The question here is at which biaxial strain in the (001) plane the volume per atom of MgCuSb (half-Heusler) reaches 19.332 Å³, to within 0.040 Å³. We answer it with PET-MAD-S 1.6 calculations in UPET. Runs were not possible at arbitrary settings. We could use -1.5, -0.75, 0, +0.75 and +1.5 % and no others.

The first run, at +1.5 %, gives 20.026 Å³. The result so far is too high. Since stretching a crystal usually gives it more volume, the next setting should lie on the side that corrects this, so we ran 0 %, which gave 19.672 Å³. Assuming the result changes linearly through the last two runs, the target lies at about -1.44 %. Using the nearest possible setting, -1.5 %, we obtain 19.323 Å³. This result meets the target within the tolerance, so we stopped the search at this point.